## Biaxial strain in the (111) plane needed for a target volume per atom of Mg3ZnTe4 (P-43m)

The question is at which biaxial strain in the (111) plane the volume per atom of Mg3ZnTe4 (P-43m) comes to 34.256 Å³, within 0.090 Å³. The runs use r2SCAN in the unnamed code. The choice of setting is limited to 0, +1.5, +3 and +4.5 %.

First run at 0 %. Result: 32.456 Å³. The value is too low. We know that stretching a crystal usually gives it more volume. So we move to +1.5 %. The result is 33.066 Å³. A linear estimate from the last two runs gives about +4.4 %. The run is made at +4.5 %, the nearest setting. Result: 34.305 Å³. The target 34.256 Å³ is met within the tolerance. The search ends here.